The search covers 8 chlorine-doped crystals that contain sulfur. The goal is a substitution energy of 1.82 eV, within 0.08 eV. One by one, candidates get an LDA calculation in VASP.

The change in volume per atom of every candidate is already known from earlier calculations. Here they are.

| candidate | crystal structure | defect | change in volume (%) |
|---|---|---|---|
| Sn4SeS7 | R3m | Cl-doped, cell of 24 atoms | 0.206 |
| IrSbS | Pmn2_1 | Cl-doped, cell of 24 atoms | 1.466 |
| Zn4SeS3 | P3m1 | Cl-doped, cell of 32 atoms | 1.738 |
| Mg4Se3S | R3m | Cl-doped, cell of 32 atoms | 0.178 |
| ZnCdSeS | R3m | Cl-doped, cell of 28 atoms | 1.556 |
| WS2 | P6_3/mmc | Cl-doped, +3% biaxial strain in the (0001) plane, cell of 24 atoms | -0.133 |
| FeH2SO5 | C2/c | Cl-doped, cell of 36 atoms | 4.424 |
| Y4P2S3 | P-6m2 | Cl-doped, cell of 27 atoms | -0.435 |

Earlier results for chlorine-doped crystals that contain sulfur show a pattern. Those with a larger change in volume per atom mostly have a higher substitution energy. This guides the choice of the next candidate.

We start with Cl-doped Y4P2S3. The result is -0.12 eV. That falls short. Next is Cl-doped Zn4SeS3, whose change in volume per atom is larger at 1.738 %. The calculation yields 1.66 eV. That is too low. So the next crystal should have a larger change in volume per atom. We pick Cl-doped FeH2SO5, with 4.424 %. It gives 3.91 eV. The search has not found the crystal it was after. Its change in volume per atom should be between 1.738 % and 4.424 %, judging by the results so far and by the rule that steered the search. None of the candidates not yet tried lies there. The nearest result was for Cl-doped Zn4SeS3, at 1.66 eV.